# Finding the pressure that gives SrF2 (fluorite) a wanted change in volume per atom

At which pressure does the change in volume per atom of SrF2 (fluorite) reach −15.906 %, within 0.500 %? To answer this, calculations with SCAN in GPAW are run at several settings. The settings available for the runs are limited to 5, 10, 15 and 20 GPa.

A first calculation at 5 GPa returns −5.704 %. With the first setting at the end of the range giving a value that is too high, there is only one direction left in which to look. The search therefore continues with 15 GPa, which yields −13.346 %. A linear estimate from the last two runs places the target at roughly 18.3 GPa, so the next run is at the nearest available setting, 20 GPa. It gives −16.164 %. This meets the target of −15.906 % within the tolerance, and so the search is finished.